### Target band gap within crystals of space group P1

Sought among 11 crystals of space group P1: a band gap of 0.375 eV, within 0.070 eV. Candidates are calculated one at a time with PBE in VASP.

From previous calculations, the candidates have the following volumes per atom:

| candidate | volume per atom (Å³) |
|---|---|
| ZrZn4SiGeSnN8 | 12.50 |
| Zn3CdHg2S6 | 23.19 |
| ZrHf2SnSe8 | 23.89 |
| Pd4BiAs2PBr4 | 24.07 |
| Li3SbTe4O12 | 14.79 |
| Li2AsPSe4 | 22.40 |
| Ga4Ag4TeSeS6 | 23.58 |
| ZrVTeS7 | 20.28 |
| Si2GePbN4O2 | 14.38 |
| Pb4AsTe2Br | 33.78 |
| HgCdTe2 | 32.62 |

The search is guided by earlier results for crystals of space group P1: where the volume per atom is larger, the band gap is mostly smaller. Starting with Pb4AsTe2Br: band gap 0.258 eV. Below the target, so a smaller volume per atom is tried next. HgCdTe2, at 32.62 Å³, gives 0.337 eV. Close enough to 0.375 eV, so this is the crystal sought.